## Crystals of space group P4/nmm: search for a given maximum zone-centre phonon frequency without LO shift

The question was which of 8 crystals of space group P4/nmm has a maximum zone-centre phonon frequency without LO shift of 243 cm⁻¹, within 10 cm⁻¹. We calculated the maximum zone-centre phonon frequency without LO shift for one candidate at a time with PBE+D3(BJ) in GPAW 26.7.0. Each candidate's mean nearest-neighbour distance had been calculated earlier. These values are given below.

```
candidate  mean nearest-neighbour distance (Å)
FeS                                       2.17
CuBr                                      2.52
CuCl                                      2.39
ZnO                                       2.01
ZrGeTe                                    2.84
SnPbO2                                    2.29
BiClO                                     2.57
HfSiTe                                    2.75
```

Earlier results for crystals of space group P4/nmm showed that those with a larger mean nearest-neighbour distance mostly have a lower maximum zone-centre phonon frequency without LO shift. This guided the choice of candidates. First calculated was FeS, with a maximum zone-centre phonon frequency without LO shift of 419 cm⁻¹. This was too high, so a crystal with a larger mean nearest-neighbour distance came next: CuBr, whose mean nearest-neighbour distance is 2.52 Å. It gave 173 cm⁻¹. From a linear estimate through the last two results, the target lay near a mean nearest-neighbour distance of 2.42 Å. Of the candidates left, CuCl came closest with 2.39 Å. It gave 249 cm⁻¹. That matched the target of 243 cm⁻¹, and no further crystals were checked.